Question: at which thickness of a film with (100) faces does the work function of LaZnNiSi (Cmmm) reach 3.64 eV, within 0.01 eV? I answer it with PBE calculations in the unnamed code. The settings available to me are 4.2, 6.2, 8.3 and 10.4 Å, and no others.

At 10.4 Å the first run gives 3.59 eV. With the first run at an end of the range and its value too low, only settings on one side remain. I tried 8.3 Å and got 3.64 eV. That is within the tolerance, so I stop here after two runs.